Films that contain magnesium: finding a crystal by its band gap

Among 13 films that contain magnesium, find one with a band gap of 1.181 eV to within 0.100 eV. Each candidate needs its own PBEsol calculation in Quantum ESPRESSO 7.5. We start from known values. Earlier calculations give the mean nearest-neighbour distance listed here for each candidate.

\begin{tabular}{lrrr}
\hline
candidate & crystal structure & film & mean nearest-neighbour distance (Å) \\
\hline
MgAu(110) & CsCl type & 4.6 Å & 2.770 \\
Mg3P2(111) & Pn-3m & 3.5 Å & 2.423 \\
MgAl2(0001) & CdI2 type & 14.3 Å & 2.920 \\
MgZnTe2(11-20) & R3m & 11.0 Å & 2.645 \\
MgO(10-10) & wurtzite & 14.3 Å & 1.943 \\
MgScPtSi(10-10) & P6\_3mc & 3.7 Å & 2.451 \\
MgZn3O4(11-20) & P3m1 & 8.1 Å & 1.920 \\
SrMgO2(001) & Pnma & 16.3 Å & 2.112 \\
Mg2CdO3(010) & Immm & 6.7 Å & 2.148 \\
MgGeN2(010) & Pna2\_1 & 16.6 Å & 1.893 \\
MgSe(11-20) & wurtzite & 10.5 Å & 2.527 \\
MgSiN2(11-20) & R-3m & 5.7 Å & 1.840 \\
Mg2CdAu(110) & Heusler & 9.4 Å & 2.822 \\
\hline
\end{tabular}

We use a rule from earlier results for films that contain magnesium. A larger mean nearest-neighbour distance usually comes with a smaller band gap. This guides the choice.

We begin with Mg2CdAu(110). It gives 0.000 eV. A smaller mean nearest-neighbour distance should bring the value up. So we try MgScPtSi(10-10), at 2.451 Å. The result is 0.000 eV. The result is below the target. We move to Mg2CdO3(010), with a smaller mean nearest-neighbour distance of 2.148 Å. Its result is 1.858 eV. That is too high. So we pick a crystal with a larger mean nearest-neighbour distance: Mg3P2(111), whose mean nearest-neighbour distance is 2.423 Å. It gives 1.152 eV. This is the crystal we were looking for.